We search 14 crystals that contain copper for a minimum direct gap of 4.9 eV, within 0.1 eV. One candidate is calculated at a time, with GLLB-SC in GPAW 26.7.0. Before these calculations, all structures had been relaxed with HSE06.

Each candidate's mean atomic mass is already known. It is listed below.

```
candidate   structure  mean atomic mass (u)
GaCd2CuS4       I-42m                 60.79
GaCuSe2         I-42d                 72.80
ScCuS2           R-3m                 43.16
Cu2SiS3        Cmc2_1                 41.89
AlCuTe2         I-42d                 86.43
CuScO2           R-3m                 35.12
GaCuTe2         I-42d                 97.12
AlCuS2          I-42d                 38.66
Zn2GaCuTe4      I-42m                 96.80
GaCuO2           R-3m                 41.32
BaCu2O2      I4_1/amd                 59.28
CaCu2O2      I4_1/amd                 39.83
Al2CuAuSe4        I-4                 78.80
Cu2ZnSnS4         I-4                 54.93
```

Earlier results for crystals that contain copper show that those with a higher mean atomic mass mostly have a smaller minimum direct gap. This guides the choice. First we calculate BaCu2O2. The minimum direct gap is 3.5 eV. The result is below the target. Next is CuScO2, whose mean atomic mass is lower, at 35.12 u. It gives 4.9 eV. Done. CuScO2 gives 4.9 eV, which meets the target. Total: two runs.